# Biaxial strain in the (001) plane as a control parameter for the volume per atom of Sr2TiNbO6 (P4/mmm)

Calculations with PBEsol in Quantum ESPRESSO are used to find the biaxial strain in the (001) plane at which the volume per atom of Sr2TiNbO6 (P4/mmm) is 12.24 Å³, within 0.01 Å³. The available runs are restricted to -1.5, -1, -0.5 and 0 %, and no intermediate settings can be computed.

The initial run is made at 0 % and yields 12.43 Å³. The current value is too high. It is known that stretching a crystal usually gives it more volume. The search therefore moves to -0.5 %, which yields 12.33 Å³. A linear estimate from the last two runs gives about -0.95 %. Since -1 % is the nearest available setting, it is used next, yielding 12.24 Å³. With this result inside the tolerance, the search ends.